### Pressure needed for NiCuRu (Imm2) to reach a target lattice parameter c

The objective was a lattice parameter c of 7.69 Å (tolerance 0.01 Å) for NiCuRu (Imm2), adjusted through the pressure. Runs were done in VASP with LDA. Runs were possible only at 0, 2.5, 5, 7.5 and 10 GPa.

The first run, at 0 GPa, gave 7.72 Å. Because pressure usually shortens the lattice parameters, and because the value so far was too high, the search continued with 2.5 GPa. This run gave 7.69 Å. That value lay within the tolerance, and the search was closed.